Which of 10 films with (001) faces has an electron affinity of 2.636 eV, within 0.100 eV? Each candidate is calculated in turn. The calculations use HSE06@PBE in GPAW. The structures used here come from an earlier relaxation with PBE.

Earlier calculations supply the band gap. The table gives it for every candidate.

| candidate | crystal structure | film | band gap (eV) |
|---|---|---|---|
| ZrSiO4(001) | I4_1/a | 10.6 Å | 6.05 |
| CsGaS2(001) | C2/c | 11.0 Å | 3.68 |
| RbF(001) | rock salt | 14.4 Å | 6.76 |
| Hf2S3O(001) | P2_1 | 19.7 Å | 2.41 |
| AlPO4(001) | P2_1 | 4.5 Å | 7.36 |
| KF(001) | rock salt | 16.3 Å | 7.11 |
| Si2Ge(001) | C2/m | 19.2 Å, H-capped | 1.38 |
| PbSeO3(001) | P2_1/m | 19.2 Å | 4.18 |
| TeO2(001) | P2_12_12_1 | 13.2 Å | 4.23 |
| SrO(001) | rock salt | 10.4 Å | 3.77 |

Earlier results cover films with (001) faces. In them, a smaller electron affinity usually accompanies a larger band gap. That trend guides which candidate comes next.

TeO2(001) is calculated first. Its electron affinity is 3.595 eV.

This lies above the target. The search moves to a larger band gap. The candidate is ZrSiO4(001) (6.05 eV), and it gives 2.621 eV.

It matches the target of 2.636 eV. The search stops after two runs.